This section searches for the biaxial strain in the (010) plane at which FeCo2NiB2 (Cm) has an in-plane stress of 3.70 GPa, within 0.80 GPa. The runs use PET-OMat-S in UPET. No values are stored for settings other than -2, -1, +1 and +2 %.

Starting at −1 % gives a value of −4.17 GPa.

It is known that more stretching needs more tensile stress. With the current value too low, the next setting is +1 %, and it gives 4.09 GPa.

That result is close enough to 3.70 GPa, and the search stops after two runs.